**Pressure as a means to set the change in volume per atom of MgAg (CsCl type)**

At which pressure does the change in volume per atom of MgAg (CsCl type) come to -2.7 %, within 0.3 %? This is answered with r2SCAN+rVV10 in VASP. The available runs are limited to 2, 4, 6 and 8 GPa.

Starting at 6 GPa, the value is -6.6 %. This is below the target. A second run, at 8 GPa, is needed to find the direction. It gives -8.4 %. By a linear estimate from the last two runs, the target lies at about 1.7 GPa. The next run is at 2 GPa, the closest setting. It gives -2.5 %. The result is close enough to the target. The search took three runs.